### Among crystals of space group P2/m, a crystal with the wanted transverse speed of sound

Which of 14 crystals of space group P2/m has a transverse speed of sound of 2.5 km/s, within 0.1 km/s? To answer this, we run SevenNet-0 calculations in SevenNet, one candidate at a time. Each candidate's volume per atom is known from earlier calculations. The values are as follows.

```
candidate     volume per atom (Å³)
Pb6SeS5                       27.6
ScInCu2O4                     13.7
Au2PdPt                       16.8
Sn4Pb2Te3Se3                  31.1
FeNi2Pt                       12.4
In6Co2CuAu3                   20.7
Co3Cu5                        11.5
Sn4TeSeS2                     27.6
NbW2Mo                        16.6
MnNi2Pt                       12.8
TiV3O8                        10.4
Al3Cu5                        12.8
FeCo3                         10.6
ZrW2MoN4                      10.6
```

Among crystals of space group P2/m, a larger volume per atom mostly goes with a lower transverse speed of sound, according to earlier results. This guides which candidate I pick next.

We start with Au2PdPt, whose transverse speed of sound comes out at 1.2 km/s.

To raise the result, we look for a crystal with a smaller volume per atom. TiV3O8, at 10.4 Å³, gives 3.9 km/s.

The last two results suggest, by a straight line, a volume per atom of about 13.7 Å³ for the target. Among the candidates left, ScInCu2O4 (13.7 Å³) is nearest, and its result is 2.5 km/s.

This matches 2.5 km/s within the tolerance, so the search ends here after three runs.